**Finding the biaxial strain in the (0001) plane that gives Si3Ge2C5 (P3m1) a desired in-plane stress**

At which biaxial strain in the (0001) plane does the in-plane stress of Si3Ge2C5 (P3m1) come to -14.29 GPa, within a tolerance of 2.00 GPa? To answer this, a series of PBEsol calculations was run in VASP 6.6.1. Calculations are available only at -3, -1.5, +1.5 and +3 %, so the answer can be given only in terms of these settings.

Starting at -1.5 %, the first run returns -8.78 GPa.

It is established that more stretching needs more tensile stress. As the value found up to this point is too high, the search continued at -3 %, where the calculation gave -18.62 GPa.

The search ends without a setting that meets the tolerance. The target of -14.29 GPa lies between the results at the neighbouring settings -3 % and -1.5 %, yet neither comes close enough, the nearer being -3 % with -18.62 GPa. A straight line between the two results would reach the target at about -2.3 %.